Search over biaxial strain in the plane normal to [111] for a wanted volume per atom of NaF (rock salt)

Sought: the biaxial strain in the plane normal to [111] at which NaF (rock salt) has a volume per atom of 13.33 Å³, within 0.02 Å³. Calculations with PBE in the unnamed plane-wave code. Calculations can be run at -2.5, -2.08, -1.67, -1.25, -0.83, -0.42, 0, +0.42, +0.83, +1.67, +2.08 and +2.5 % and at no other settings.

Starting at 0 %, the result is 12.99 Å³.

The result is too low, and stretching a crystal usually gives it more volume. The search therefore continues with +0.42 %, giving 13.06 Å³.

By a straight line through the last two runs, the target lies at about +2.04 %. Run at +2.08 %, the nearest available: 13.34 Å³.

The search is complete after three runs, as this result lies within tolerance.